**Finding the strain along [001] under uniaxial stress that sets the uniaxial stress of Sb2S3 (Pnma)**

At what strain along [001] under uniaxial stress does the uniaxial stress of Sb2S3 (Pnma) reach −0.6 GPa, to within 0.1 GPa? We answer this with calculations using r2SCAN+D3(BJ) in VASP 6.6.1. The settings at which a run can be made are -1.5, -0.75, +0.75 and +1.5 %, and none besides.

The opening run is made at +1.5 %, and it returns 0.5 GPa. As the current value is too high and more stretching needs more tensile stress, the search moves to +0.75 %. This gives 0.3 GPa.

The direction was correct but the distance too small, so −1.5 % comes next, giving −0.6 GPa. This is within the tolerance, so the search stops here.